This search looks for the thickness of a hydrogen-capped film with (110) faces at which the band gap of GeSn (zinc blende) comes to 0.8 eV, within 0.1 eV. Each run uses PBEsol in SIESTA. Only the values 4.3, 6.5, 8.6 and 10.8 Å can be sampled in the calculations.

A first run at 10.8 Å yields 0.6 eV. Run one used the outermost setting, and the value came out too low. The remaining settings are all on one side. The search moved to 8.6 Å. This run gave 0.8 eV. The result is within the tolerance, so the search stops. In total we made two runs.